Target: a volume per atom of 17.702 Å³, within 0.300 Å³. Candidates: 12 crystals that contain hydrogen. Each is calculated in turn with r2SCAN in VASP. Candidates and their known mean atomic mass:

```
candidate	mean atomic mass (u)
CsPbHCO3 (P-6m2)	57.30
TbH2 (fluorite)	53.65
SrH2 (Pnma)	29.88
Ba2HI2F (P-4m2)	91.41
BaGa2H2 (P-3m1)	55.76
NaH (rock salt)	12.00
CaMgHN (C2)	19.85
MgInBiH6 (P3m1)	39.35
LiHC2O2 (P-1)	10.66
MgH2 (Pa-3)	8.77
NaSb3H2O9 (P-1)	35.62
NaTeHO4 (P2_1/c)	30.80
```

Trend for crystals that contain hydrogen: higher mean atomic mass, mostly larger volume per atom. Used to guide the search.

First candidate: MgH2, with 9.065 Å³. Below the target. A higher mean atomic mass is needed, so TbH2 comes next, with 53.65 u. Its result is 12.097 Å³. This is too low. The next candidate is Ba2HI2F, whose mean atomic mass is higher, at 91.41 u. It gives 29.119 Å³. Linear estimate: a mean atomic mass of about 66.08 u. Nearest remaining candidate: CsPbHCO3, with 57.30 u. Result: 17.939 Å³. This is the crystal searched for. The search ends.